**A screen of crystals of space group Pmn2_1 for a chosen band gap**

Which of 8 crystals of space group Pmn2_1 has a band gap of 0.61 eV, within 0.10 eV? We calculate the band gap one candidate at a time with PBE+D3 in Quantum ESPRESSO. The structures had been relaxed beforehand with PBE. Below, every candidate appears with its known mean atomic mass.

| candidate | mean atomic mass (u) |
|---|---|
| Al2PCl | 30.10 |
| CdSO4 | 34.74 |
| Ga2PCl | 51.47 |
| Li3PO4 | 14.47 |
| In2PCl | 74.02 |
| CuAgAs2S2 | 64.23 |
| GeSnO4 | 42.56 |
| MgZn3O4 | 35.56 |

The choice is guided by earlier results for crystals of space group Pmn2_1: where the mean atomic mass is higher, the band gap is mostly smaller.

We start with In2PCl, which gives 0.47 eV. Since the result falls short, the next pick has a lower mean atomic mass: Ga2PCl at 51.47 u, yielding 0.27 eV. The rule of thumb fails for Ga2PCl, whose result moved away from the target. Mean atomic mass is not everything, so we keep going. Since the result falls short, the next pick has a lower mean atomic mass: MgZn3O4 at 35.56 u, yielding 1.19 eV. The linear estimate from the last two results is a mean atomic mass of about 45.59 u. GeSnO4, with 42.56 u, is nearest among those left and gives 0.70 eV. Here the search ends, since this is the crystal that was looked for.